**A crystal with the wanted band gap, picked from crystals of space group P3m1**

Goal: find which of 9 crystals of space group P3m1 has a band gap of 1.60 eV, within 0.06 eV. We calculate the band gap one candidate at a time with PBEsol+D3 in SIESTA. All geometries had been relaxed with PBE before this step. For guidance, the mean atomic mass of each candidate, already known:

```
candidate  mean atomic mass (u)
Mg3CdO4                   31.17
Mg6SeS5                   32.09
MgZnO2                    30.42
Al2InSb3                  89.01
Zn3CdO4                   46.57
Hg6SeS5                  120.23
Zn5CdS6                   52.64
Mg2ZnCdO4                 36.30
Zn6SeS5                   52.63
```

For crystals of space group P3m1, past results show mean atomic mass and band gap mostly moving in opposite directions: a higher mean atomic mass, a smaller band gap. That steers the search.

We started with MgZnO2. Its band gap comes out at 1.75 eV.

Too high, so we chose Mg6SeS5, with a higher mean atomic mass of 32.09 u. It gives 2.65 eV.

The result for Mg6SeS5 goes against the guide, so there is more at play than mean atomic mass. We keep going. Since the value exceeds the target, the next candidate is Zn5CdS6, whose mean atomic mass is higher at 52.64 u. Its result is 1.58 eV.

This is the crystal we were looking for, found after three runs.